We want the pressure at which Ge2TeS (Cm) has a volume per atom of 21.536 Å³, to within 0.200 Å³. To find it we run r2SCAN in VASP at several settings. Calculations can be done at 0, 2, 4, 6 and 8 GPa, and at no other setting.

We start at 4 GPa and get 22.332 Å³.

The value so far is too high. Since pressure lowers the volume per atom, the next setting to try is 8 GPa, which gives 20.958 Å³.

Drawing a straight line through the last two points puts the target near 6.3 GPa. So we go to 6 GPa, which gives 21.583 Å³.

That is within the tolerance, so the search ends here.